**Adjusting the biaxial strain in the (010) plane to set the effective hole mass of HfSi2GeO8 (Pm)**

The search concerned HfSi2GeO8 (Pm): at which biaxial strain in the (010) plane would its effective hole mass be 1.803 mₑ, within 0.010 mₑ? It was carried out with optB86b-vdW in VASP. Before these calculations, the structures had been relaxed with a different method, PBEsol. Calculations could be performed at -1.5, 0, +1.5 and +3 %, and at these settings alone.

The search began at 0 %, where the value came out at 1.647 mₑ. The value was too low. Since one run alone did not indicate the direction, a second one followed at +1.5 %, giving 1.713 mₑ. A straight line through the two most recent runs met the target at roughly +3.5 %. Since +3 % was the nearest available setting, it was taken next. It gave 1.806 mₑ. This lay within the tolerance of the target, and the search ended there after three runs.